## A target effective hole mass among crystals that contain cadmium

This search covers 13 crystals that contain cadmium. The goal is an effective hole mass of 1.31 mₑ, within 0.10 mₑ. Each candidate is calculated in turn with PBE in CP2K 2026.2. The following values of the band gap were calculated earlier. There is one per candidate.

| candidate | structure | band gap (eV) |
|---|---|---|
| Zn5CdSe2S4 | P3m1 | 1.252 |
| Cd2As3I | C2/c | 0.701 |
| Cd2SnF6 | Cmmm | 2.216 |
| CaMg2CdS4 | Cm | 2.337 |
| Li2CdSiO4 | C2/m | 2.158 |
| MgZnCd2S4 | P3m1 | 1.457 |
| Zn4CdO5 | Cm | 0.323 |
| Cd2SnF6 | Cmcm | 2.361 |
| ZnCdRh4O8 | F-43m | 0.729 |
| CdCO3 | R-3c | 2.596 |
| Zn4CdS5 | R3m | 1.461 |
| CdPb3Se4 | C2/m | 0.752 |
| Cd8Te3Se2S3 | Pm | 0.340 |

The choice of candidate relies on earlier results for crystals that contain cadmium. In those results, the effective hole mass is mostly larger where the band gap is larger.

The first candidate is Zn4CdO5. Its effective hole mass comes out as 0.22 mₑ.

The value is too low. The next crystal, CdPb3Se4, has a larger band gap of 0.752 eV. The result is 0.24 mₑ.

The last result is too low. A larger band gap should help, so Zn4CdS5 (1.461 eV) is calculated. It gives 0.52 mₑ.

This lies below the target. Next is Li2CdSiO4, whose band gap is larger, at 2.158 eV. Its result is 1.30 mₑ.

This crystal meets the target. No further candidates were checked.